**Finding the biaxial strain in the (10-10) plane that gives Cd3SeS2 (P-3m1) a desired volume per atom**

For Cd3SeS2 (P-3m1), the biaxial strain in the (10-10) plane is sought at which its volume per atom comes to 21.778 Å³, within 0.020 Å³, by means of PET-OMat-S calculations performed with UPET 0.3.1. Calculations are available only at 0, +0.5, +1 and +1.5 %, so the answer can be given only in terms of these settings.

Starting at +1 %, the first run returns 22.040 Å³. The present value is too high. Given that stretching a crystal usually gives it more volume, the appropriate step is towards 0 %, and the run at that setting returned 21.784 Å³. With this value inside the tolerance, the search is complete, having taken two runs in total.